### Finding the biaxial strain in the (010) plane that gives TiTa2VC4 (P2/m) a chosen strain normal to the plane

Using PBEsol in GPAW 26.7.0, we search for the biaxial strain in the (010) plane at which the strain normal to the plane of TiTa2VC4 (P2/m) equals −1.0 %, give or take 0.1 %. Calculations are available only at -2, -1, +1 and +2 %, so the answer has to be one of these settings.

Starting at +1 %, we find −0.5 %. Because a crystal that is stretched in a plane usually gets thinner across it and the current value is too high, the search moves to +2 %. The result there is −1.0 %. That is close enough to −1.0 %, and the search stops after two runs.